This protocol describes a search through 9 crystals of three elements for a mean nearest-neighbour distance of 2.72 Å, within 0.03 Å. The candidates are calculated one by one with UPET 0.3.1 at the PET-OMat-S level.

Before the search, the mean atomic mass of each candidate is available. The values are these:

| candidate | mean atomic mass (u) |
|---|---|
| ZrCo3Si4 (Pmm2) | 48 |
| Ge3SeS2 (I4/mmm) | 60 |
| TiMoSi2 (R-3m) | 50 |
| KBO2 (Fd-3m) | 20 |
| TiCrS4 (Cmmm) | 38 |
| Cd2WC2 (Imm2) | 87 |
| HfVO4 (P-4m2) | 49 |
| TaAlGa2 (I-4m2) | 87 |
| AlInO3 (P6_3/mmc) | 38 |

For crystals of three elements, earlier results indicate that the mean nearest-neighbour distance is mostly larger when the mean atomic mass is higher. The next candidate is chosen with this in mind.

For TiMoSi2, the first candidate, the mean nearest-neighbour distance is 2.51 Å. Too low. The next candidate should have a higher mean atomic mass, so we take Ge3SeS2, whose mean atomic mass is 60 u. Result: 2.70 Å. This value matches the target of 2.72 Å, so the crystal is the one sought, and we stop here.